### Searching over biaxial strain in the (110) plane for a target volume per atom in ZnCdTe2 (P-4m2)

For ZnCdTe2 (P-4m2), we look for the biaxial strain in the (110) plane that gives a volume per atom of 31.97 Å³ (within 0.06 Å³). Calculations with PBE in SIESTA 5.4.2 will tell us. Runs are possible at -2.4, -1.2, 0, +1.2 and +2.4 %, and at no other setting.

We begin with a run at 0 %. It returns 32.24 Å³.

We are too high at the moment. Recall that stretching a crystal usually gives it more volume. This points us to −1.2 %, which gives 31.96 Å³.

This is close enough to the target of 31.97 Å³. We stop here.

If we interpolate between runs, the exact value of 31.97 Å³ falls at about −1.16 %.